We want to find the biaxial strain in its plane at which W2Mo2SeS7 (single layer) has a minimum direct gap of 1.45 eV, give or take 0.01 eV. To find it, we run PBE calculations in GPAW 26.7.0. The available settings are limited to 0, +0.5, +1 and +2 %.

Starting at +1 %, the result is 1.55 eV. That is too high, and a single run doesn't tell us which way to go, so a second run is made at +0.5 %. It gives 1.60 eV. Drawing a straight line through the last two results, we expect the target near +2.00 %. We take the closest available setting, +2 %, and get 1.46 eV. This lies within the tolerance around the target of 1.45 eV, and the search stops after three runs.